Here is a search problem. Which of these 13 crystals that contain barium has a minimum direct gap of 6.377 eV to within 0.200 eV? We answer it with GPAW at the HSE06@PBE level, one candidate after another. Before these calculations, the crystal structures had been relaxed with PBEsol.

To guide the choice, we use the mean atomic mass, which is known for all candidates:

| candidate | structure | mean atomic mass (u) |
|---|---|---|
| BaLaAlO4 | I4mm | 52.46 |
| BaGeO3 | R-3m | 51.59 |
| Ba2LaSbO6 | C2/m | 63.13 |
| BaSrSb4O12 | P2/m | 50.22 |
| Ba2TaBiO6 | Pmm2 | 76.06 |
| BaICl | P4/nmm | 99.89 |
| BaSn2PbO6 | Imm2 | 67.79 |
| Ba2PCl | R-3m | 85.27 |
| BaCdBiF | P4/nmm | 119.43 |
| BaZrSeO2 | P4/mmm | 67.90 |
| BaCO3 | Pnma | 39.47 |
| BaNa4S2Br2 | P4/mmm | 50.36 |
| BaSe2 | I4/mmm | 98.42 |

Among crystals that contain barium, a higher mean atomic mass has mostly gone with a smaller minimum direct gap in earlier results, which tells us where to look. Starting with BaGeO3, we get 3.877 eV. This is too low, so a crystal with a lower mean atomic mass is chosen next: BaCO3, with a mean atomic mass of 39.47 u. It gives 6.422 eV. So this crystal is the one we were looking for.